The question is which biaxial strain in the (010) plane brings the minimum direct gap of Mg2SiGeN4 (Pc) to 3.59 eV, within 0.01 eV. Calculations with PBEsol in Quantum ESPRESSO answer it. The available settings are -0.75, 0, +0.75 and +1.5 %. No others can be run.

The first run, at 0 %, gives 3.63 eV. That is too high. The direction is not yet clear, so a second run follows at +1.5 %. It gives 3.49 eV. A straight line through the last two results points to roughly +0.43 %. The next run uses +0.75 %, the nearest setting. It yields 3.59 eV. This meets the target of 3.59 eV within the tolerance. The search stops after three runs.